Selecting a crystal by elastic constant C11 from elemental crystals

Which of 10 elemental crystals comes to an elastic constant C11 of 157.16 GPa, within 10.00 GPa? Calculations with optB88-vdW in SIESTA 5.4.2, made one candidate at a time, answer this. Earlier calculations give the mean nearest-neighbour distance for every candidate, as shown below.

```
candidate    mean nearest-neighbour distance (Å)
Ru (fcc)                                  2.7029
La (fcc)                                  3.7020
Fe (bcc)                                  2.4468
Mg (fcc)                                  3.1820
Te (P3_121)                               2.9903
Pm (fcc)                                  3.6035
Na (bcc)                                  3.5908
Li (fcc)                                  3.0331
Li (bcc)                                  2.9497
Au (bcc)                                  2.8547
```

In earlier results for elemental crystals, those with a larger mean nearest-neighbour distance mostly had a lower elastic constant C11. I relied on this when choosing the next candidate.

I began with Te, which gave 66.35 GPa. To bring the value up, I chose Ru, whose mean nearest-neighbour distance is smaller at 2.7029 Å. Its result was 462.35 GPa. I estimated the required mean nearest-neighbour distance at about 2.9244 Å with a straight line through the last two points. Li (bcc), at 2.9497 Å, was the closest match left and gave 14.90 GPa. A straight line through the last two results put the target at a mean nearest-neighbour distance of about 2.8712 Å. Of the remaining candidates, Au came nearest (2.8547 Å) and gave 160.01 GPa. Its value matches the target of 157.16 GPa within the tolerance, so this is the crystal I was looking for.